# Which biaxial strain in the (001) plane gives TiNbGa2 (Pmmm) the maximum zone-centre phonon frequency without LO shift we want?

At which biaxial strain in the (001) plane does the maximum zone-centre phonon frequency without LO shift of TiNbGa2 (Pmmm) reach 294.6 cm⁻¹, within 0.7 cm⁻¹? I answer this with LDA calculations in VASP. I can only run the calculations at -2.25, -1.5, -0.75 and 0 %, so the answer must be picked from these settings.

The first calculation is at 0 %. It gives 280.2 cm⁻¹. My first run already used a setting at one end of the range, and its value came out too low. That leaves only settings on one side, so I try −0.75 % next. It gives 281.6 cm⁻¹. The direction is right but the step was not large enough. I continue to −1.5 % and obtain 288.2 cm⁻¹. By a straight line through the two most recent points, the target lies at about −2.23 %. At −2.25 %, the closest setting I can use, I get 294.2 cm⁻¹. That is within the tolerance, which ends the search.